Among 11 crystals that contain indium, we look for one with a longitudinal speed of sound within 0.200 km/s of 3.882 km/s. Calculations with PET-OMat-S in UPET 0.3.1 are run for one candidate at a time.

The table below lists the mean nearest-neighbour distance of every candidate, taken from earlier calculations.

| candidate | structure | mean nearest-neighbour distance (Å) |
|---|---|---|
| AlGaIn8As8P2 | Pm | 2.590 |
| Y2Sc4GaInN8 | Fmm2 | 2.206 |
| Ga2In4As3P3 | Cm | 2.489 |
| Al2InN3 | P-3m1 | 2.110 |
| Al2Ga5InSb2P6 | Fmm2 | 2.450 |
| Sr3Ca5In2Bi2 | Fmm2 | 3.312 |
| InTlCu2Se2S2 | P-4 | 2.418 |
| GaIn3Sb2As2 | Pmm2 | 2.689 |
| Sc6Al3Ga2InN12 | P-1 | 2.150 |
| GaIn2SbP2 | Imm2 | 2.504 |
| YGaIn3N5 | R3m | 2.133 |

Among crystals that contain indium, a larger mean nearest-neighbour distance mostly goes with a lower longitudinal speed of sound, according to earlier results. We use this to choose the next candidate. The first candidate is Sr3Ca5In2Bi2, with a longitudinal speed of sound of 3.158 km/s. This is too low, so the next candidate should have a smaller mean nearest-neighbour distance: GaIn3Sb2As2, with 2.689 Å. It gives 3.702 km/s. This is the crystal we were looking for, so the search ends here.